## Thickness of a film with (111) faces needed for a given density of states near the Fermi level in Ni (fcc)

The density of states near the Fermi level of Ni (fcc) is to be brought to 1.89 states/eV per atom, within 0.01 states/eV per atom, by varying the thickness of a film with (111) faces. Each run is an LDA calculation in PySCF 2.15.1. The geometries come from a prior relaxation with PBEsol. Runs are possible only at the following settings: 4, 6, 8 and 10 Å.

Starting at 4 Å, the result is 1.93 states/eV per atom. An extreme setting was tried first, and its value is too high. The search therefore moves to the remaining side, starting with 8 Å, which yields 1.78 states/eV per atom.

The target lies between the results at 4 Å and 8 Å, so the next run is at 6 Å. It gives 1.89 states/eV per atom. This lies within the tolerance of the target, so no further run is needed. Total: three runs.